**Crystals of four elements: search by refractive index**

The goal is to find, among 11 crystals of four elements, one with a refractive index of 1.889 ± 0.020. Each candidate is calculated with PBE in VASP 6.6.1.

Known values of minimum direct gap from earlier calculations are collected here for all candidates.

| candidate | minimum direct gap (eV) |
|---|---|
| MgCdSn2O6 (R3) | 1.70 |
| PbBIF4 (F-43m) | 2.84 |
| CsSbH2O4 (P2_1) | 2.84 |
| CsNa2BO3 (Pmmn) | 3.35 |
| CsRbSnCl6 (F-43m) | 2.61 |
| K3Cr2AgO8 (P-3m1) | 2.30 |
| CdHClO (P6_3mc) | 2.47 |
| HfSi2GeO8 (Pmmm) | 1.62 |
| CaCdSn2O6 (R3) | 1.86 |
| Sc2AlGaN4 (Cm) | 1.52 |
| BaSrCl2F2 (Imma) | 5.68 |

Previous results for crystals of four elements show minimum direct gap and refractive index moving in opposite directions in most cases, with a larger minimum direct gap usually paired with a lower refractive index. This guides the selection.

For CdHClO, the first candidate, the calculated refractive index is 1.863.

Since the value is too low, we choose K3Cr2AgO8, whose minimum direct gap is smaller at 2.30 eV. The result is 1.889.

With this result, the sought crystal is found and the search is complete.